## Searching crystals that contain titanium for a chosen maximum zone-centre phonon frequency without LO shift

Which of 11 crystals that contain titanium has a maximum zone-centre phonon frequency without LO shift of 785 cm⁻¹, within 20 cm⁻¹? We calculated the maximum zone-centre phonon frequency without LO shift one candidate at a time with r2SCAN in the unnamed code. Earlier calculations give the bulk modulus of each candidate, listed below.

<table>
<tr><th>candidate</th><th>structure</th><th>bulk modulus (GPa)</th></tr>
<tr><td>TiAl2Ag</td><td>P-6m2</td><td>114.53</td></tr>
<tr><td>TiWC</td><td>I-4m2</td><td>226.69</td></tr>
<tr><td>HfTi2C2N</td><td>I4mm</td><td>260.22</td></tr>
<tr><td>TiTaMoP3</td><td>P3m1</td><td>186.83</td></tr>
<tr><td>Ti2AlGa</td><td>Pmmm</td><td>124.66</td></tr>
<tr><td>TiSi2SnO8</td><td>Cmmm</td><td>264.41</td></tr>
<tr><td>TiAlAg</td><td>I4mm</td><td>118.87</td></tr>
<tr><td>ZrTi3N2</td><td>Amm2</td><td>204.71</td></tr>
<tr><td>TiNbCu2</td><td>Pmmm</td><td>153.83</td></tr>
<tr><td>Sr2ZrTiO6</td><td>Amm2</td><td>142.99</td></tr>
<tr><td>TiAlAg2</td><td>P4/mmm</td><td>114.77</td></tr>
</table>

Among crystals that contain titanium, a higher bulk modulus has mostly gone with a higher maximum zone-centre phonon frequency without LO shift in earlier results, and this guides which candidate to try. The first candidate is TiAlAg, whose maximum zone-centre phonon frequency without LO shift comes out as 312 cm⁻¹. As this falls short of the target, we moved to TiWC, a crystal with a higher bulk modulus (226.69 GPa), which gives 798 cm⁻¹. That is close enough to the target, 785 cm⁻¹, and the search ends with this crystal after two runs.